# Screening crystals of the CsCl type for a target Fermi velocity

This search looks for a Fermi velocity of 3.16 ×10⁵ m/s, within 0.10 ×10⁵ m/s, among 8 crystals of the CsCl type. Each candidate is calculated in turn, using OFR2 in VASP 6.6.1. Earlier calculations provide the mean nearest-neighbour distance for all candidates, as listed here.

```
candidate	mean nearest-neighbour distance (Å)
GaCo	2.45
VRu	2.58
AuSn	3.02
VRh	2.61
MnNi	2.50
VCu	2.53
CuPd	2.57
AlRu	2.58
```

For crystals of the CsCl type, earlier results link the two properties. Those with a larger mean nearest-neighbour distance mostly have a higher Fermi velocity. The next candidate is chosen on this basis.

First we calculate VRu. The Fermi velocity is 3.03 ×10⁵ m/s.

This falls short. The next candidate, VRh, has a larger mean nearest-neighbour distance of 2.61 Å. Its result is 3.23 ×10⁵ m/s.

This crystal meets the target of 3.16 ×10⁵ m/s. The search ends here.